The question in this section is which of 11 crystals that contain gallium has an effective electron mass of 0.04 mₑ, to within 0.01 mₑ. The effective electron mass was calculated one candidate at a time with PBE+D3(BJ) in CP2K. Earlier calculations give the band gap for every candidate, as shown in the following table.

```json
[
  {"candidate": "AlGa3P4", "structure": "R3m", "band gap (eV)": 1.633},
  {"candidate": "GaAlP2", "structure": "R3m", "band gap (eV)": 1.613},
  {"candidate": "Al5GaTl6Se9S3", "structure": "P31m", "band gap (eV)": 0.472},
  {"candidate": "AlGa2P3", "structure": "P6_3mc", "band gap (eV)": 1.454},
  {"candidate": "GaAlAs2", "structure": "R3m", "band gap (eV)": 0.840},
  {"candidate": "AlGaCu2O4", "structure": "P-3m1", "band gap (eV)": 1.054},
  {"candidate": "Al3Ga3SbAs5", "structure": "Cm", "band gap (eV)": 0.525},
  {"candidate": "GaAlN2", "structure": "R3m", "band gap (eV)": 2.652},
  {"candidate": "GaAlSb2", "structure": "R3m", "band gap (eV)": 0.339},
  {"candidate": "GaP", "structure": "R-3m", "band gap (eV)": 0.798},
  {"candidate": "GaAs", "structure": "zinc blende", "band gap (eV)": 0.319}
]
```

For crystals that contain gallium, earlier results suggest that a larger band gap usually goes with a larger effective electron mass. This trend helped to decide which candidate to try next. I began with GaAlN2, which gives 0.22 mₑ. As this is too high, a crystal with a smaller band gap was needed, and AlGa3P4, at 1.633 eV, gives 0.34 mₑ. Contrary to the rule of thumb, AlGa3P4 is further from the target, so other factors besides the band gap must play a part. The search continues. Since the result is too high, I moved to GaAs, whose band gap is smaller at 0.319 eV, and this gives 0.02 mₑ. The last two results give a linear estimate of about 0.401 eV for the band gap. Among those left, GaAlSb2 comes nearest at 0.339 eV, and its result is 0.03 mₑ. This is close enough to 0.04 mₑ to meet the tolerance, so this crystal is the one that was wanted.